We search 15 crystals of four elements for one with an effective electron mass of 0.56 mₑ to within 0.02 mₑ, computing each candidate in turn with LDA in CP2K. These calculations start from structures relaxed with PBEsol.

Earlier calculations give the band gap of each candidate:

| candidate | structure | band gap (eV) |
|---|---|---|
| Sc3AlInN5 | Cm | 1.063 |
| Al3In3As5P | Cm | 0.614 |
| Sc2GaIn3N6 | Cm | 1.030 |
| YSc2In3N6 | P3m1 | 1.057 |
| Al2Ga3Sb4As | Cm | 0.372 |
| Cd2SeSO8 | Amm2 | 1.994 |
| MgZnCdO3 | Cm | 0.721 |
| CaH12Cl2O6 | P321 | 5.380 |
| ZrTiPb2O6 | Amm2 | 2.087 |
| Al5In2Sb6As | Cm | 0.561 |
| ZnHgPb2S4 | Cm | 0.555 |
| Y2AlGaO6 | R3 | 4.854 |
| Al6GaInN8 | Pm | 2.567 |
| Al4SiSnO10 | Amm2 | 3.570 |
| Cs2Sn2Br3Cl3 | P4mm | 0.737 |

Guided by earlier results for crystals of four elements, in which the effective electron mass is mostly larger where the band gap is larger, the search proceeds accordingly.

We start with ZnHgPb2S4, which gives 0.20 mₑ. Too low: the next candidate needs a larger band gap. Al4SiSnO10, at 3.570 eV, yields 0.55 mₑ. No further candidates need to be examined, since this crystal meets the tolerance.